Finding a target minimum direct gap among crystals of space group Cm

Among 9 crystals of space group Cm, I looked for one with a minimum direct gap of 1.241 eV to within 0.050 eV, running r2SCAN+D3(BJ)-ATM in the unnamed plane-wave code on one candidate after the other. The crystal structures were relaxed with PBE+D3(BJ) beforehand, and these calculations use those geometries.

The table below gives the known mean atomic mass of each candidate.

```
candidate     mean atomic mass (u)
Mo4TeSe4S3                    77.0
Hf3Se5S                      106.9
WMo3Se3S5                     72.4
Al2SbBr                       63.9
WTeS                         114.5
Mo3Se2S4                      63.8
Sn4Se5S3                      80.5
Bi3Sb3Te5Se4                 129.7
BiSbTe3                      142.7
```

In earlier results for crystals of space group Cm, the mean atomic mass and the minimum direct gap mostly move in opposite directions. A higher mean atomic mass therefore points to a smaller minimum direct gap, and that guides the choice.

Starting with Sn4Se5S3, the calculated minimum direct gap is 1.039 eV. Too low. The next candidate is WMo3Se3S5, whose mean atomic mass is lower at 72.4 u, and it gives 1.531 eV. A linear estimate from the last two points places the target near a mean atomic mass of 77.2 u. The nearest candidate left is Mo4TeSe4S3 (77.0 u), which gives 1.220 eV. This is close enough to 1.241 eV, and the search ends here after three runs.